A numerical search through sheets that contain bismuth for a wanted ionisation energy

The question is which of 10 sheets that contain bismuth has an ionisation energy of 4.21 eV, within 0.04 eV. I calculate the ionisation energy for one candidate at a time with PBE+D3 in CP2K 2026.2.

Earlier calculations give the following band gap for the candidates.

```
candidate                  form  band gap (eV)
BiSbTe2Se  parallel, Te over Te            0.6
Bi2Se2S                2 layers            0.5
Bi2Te3             single layer            1.0
Bi2S3              single layer            1.1
InBiSe3            single layer            0.7
Bi2S2O                 2 layers            0.7
Bi2Se3             single layer            0.9
BiSbS3             single layer            0.7
BiSbTe3                2 layers            0.4
BiSbSe3            single layer            0.7
```

For sheets that contain bismuth, earlier results show the band gap and the ionisation energy mostly rising together: a larger band gap, a higher ionisation energy. I choose the candidates with this in mind.

1. Run 1: Bi2S2O, with an ionisation energy of 5.19 eV.
2. Too high. The next candidate has a smaller band gap: BiSbTe3 (0.4 eV). The result is 4.20 eV.

This is the crystal sought. The search is complete.